Search over biaxial strain in the (001) plane for a prescribed density of WMoO6 (P4mm)

The question addressed here is which biaxial strain in the (001) plane gives WMoO6 (P4mm) a density of 5.51 g/cm³, with a tolerance of 0.01 g/cm³. The answer is obtained from PET-MAD-S 1.6 calculations in UPET. The set of admissible settings is restricted to 0, +0.75, +1.5 and +2.25 %.

An initial calculation at 0 % yields 5.55 g/cm³. With the value too high, the relation that stretching a crystal usually lowers its density determines the side on which to continue. The run at +1.5 % returns 5.47 g/cm³.

Fitting a straight line to the two most recent runs gives an estimate of about +0.75 %. The nearest setting that can be used is +0.75 %, where the result is 5.51 g/cm³. The deviation from 5.51 g/cm³ is within the tolerance. The search is therefore complete after three runs.